### Search for a chosen longitudinal speed of sound among crystals that contain copper

The search looks among 11 crystals that contain copper for one with a longitudinal speed of sound of 4.26 km/s, within 0.05 km/s. Each candidate is calculated in turn with MEAM in LAMMPS.

For all candidates, the mean atomic mass is known in advance. The values are as follows.

| candidate | structure | mean atomic mass (u) |
|---|---|---|
| Co2Cu | I4/mmm | 60 |
| CoCu | P4/mmm | 61 |
| Co2Cu | C2/m | 60 |
| Cu3Pt2 | R-3m | 116 |
| CoCu | Imma | 61 |
| Ni3Cu | Cu3Au type | 60 |
| Cu4Pt | R-3m | 90 |
| Co5Cu | P-6m2 | 60 |
| CuAg | R-3m | 86 |
| CuPd3 | Cu3Au type | 96 |
| CoCu | P4/nmm | 61 |

Among crystals that contain copper, a higher mean atomic mass mostly goes with a lower longitudinal speed of sound, according to earlier results. The search made use of this.

The first candidate is CoCu (P4/nmm). Its longitudinal speed of sound is 5.14 km/s. The result is above the target. So the next candidate has a higher mean atomic mass: Cu4Pt, at 90 u. It gives 4.49 km/s. By a linear estimate, the target lies at a mean atomic mass of about 100 u. The nearest candidate left is CuPd3 (96 u). It gives 4.68 km/s. Contrary to the rule of thumb, CuPd3 gives a result further from the target. The mean atomic mass does not account for everything. The search continues. We need to bring the value down, so the next crystal should have a higher mean atomic mass. We pick Cu3Pt2 (116 u) and get 4.28 km/s. This crystal is therefore the one sought.